An ionisation energy of 6.7 eV, within 0.1 eV, is sought among 16 films that contain germanium. The ionisation energy of each candidate is obtained separately from a PBEsol calculation in VASP. The geometries are taken from an earlier relaxation carried out with PBE. For each candidate the band gap is already known from earlier calculations, and these values are collected in the following table.

| candidate | crystal structure | film | band gap (eV) |
|---|---|---|---|
| Si7Ge(010) | Cmm2 | 9.5 Å, H-capped | 0.65 |
| SiGeN2O(010) | Cc | 8.5 Å | 2.22 |
| Mg6SiGeSn(100) | Imm2 | 4.6 Å | 0.46 |
| GeSnN2(010) | Ima2 | 7.8 Å | 1.13 |
| GeO2(001) | P4_2/mnm | 5.8 Å | 2.16 |
| SnGeSiC(11-20) | R3m | 3.8 Å | 0.82 |
| GeSe2(110) | I-42d | 12.9 Å | 1.43 |
| ZnGeN2(010) | Pna2_1 | 13.0 Å | 1.50 |
| Si2GeSn(11-20) | R3m | 6.2 Å, H-capped | 1.34 |
| Ge2N2O(010) | Cmc2_1 | 11.7 Å | 1.61 |
| Si2GeC(11-20) | R3m | 3.4 Å | 0.58 |
| GeTe(001) | Pnma | 6.4 Å | 0.65 |
| SiGeSn2(11-20) | P3m1 | 8.6 Å, H-capped | 0.87 |
| GeSn(110) | zinc blende | 8.8 Å, H-capped | 0.57 |
| Ge2TeS(010) | Cm | 8.1 Å | 0.90 |
| Si5Ge2C(100) | I-4 | 5.3 Å | 0.61 |

Among films that contain germanium, a larger band gap has generally gone together with a higher ionisation energy in earlier results, which helps to decide which candidate to try. The search opens with Si7Ge(010), for which the result is 4.6 eV. As the result is too low, the search moves to a larger band gap and takes Ge2N2O(010) (1.61 eV), which comes out at 6.7 eV. The result lies within the allowed deviation from the target, and this crystal ends the search.